### Selecting among crystals of space group F-43m by net spin moment per atom

Which of 14 crystals of space group F-43m reaches a net spin moment per atom of 0.880 μB, to within 0.060 μB? Candidates are calculated in turn with PBEsol in FLEUR. The calculations rest on structures relaxed earlier with PBE.

The following table collects the density of states near the Fermi level of each candidate from earlier calculations.

```
candidate  DOS within 0.2 eV of the Fermi level (states/eV per atom)
MnCoNiSi                                                         0.9
AlCoAgRu                                                         1.1
GdZnHgPt                                                         0.6
GdMgHgPt                                                         0.6
FeCoNi2                                                          1.2
FeCoPt2                                                          1.1
MnCoNiGe                                                         0.9
MnCoNiSn                                                         0.9
GdAgHgPt                                                         0.6
FeCoPd2                                                          1.0
MnCoNiPb                                                         0.9
CoNi2Pd                                                          1.4
GaNiPtRe                                                         1.2
AlCu2Mo                                                          0.9
```

For crystals of space group F-43m, earlier results link a higher density of states near the Fermi level with a smaller net spin moment per atom in most cases, which indicates where to look next.

FeCoNi2 comes first and gives 1.405 μB. The value is too high, which points to a higher density of states near the Fermi level. The next candidate, CoNi2Pd at 1.4 states/eV per atom, gives 0.865 μB. With this result the crystal sought is found, and no further candidates are examined.